This section searches for the pressure that brings the lattice parameter c of Hf2SiC (Pmmn) to 7.579 Å, within 0.009 Å. All runs use PET-OMat-S in UPET. Only the settings 0, 3, 6 and 12 GPa are open to us for calculations.

At 6 GPa, our first run yields 7.533 Å. So far the result is too low. We know that pressure usually shortens the lattice parameters. This points to 3 GPa, which yields 7.582 Å. Since the value is within the tolerance, the search ends.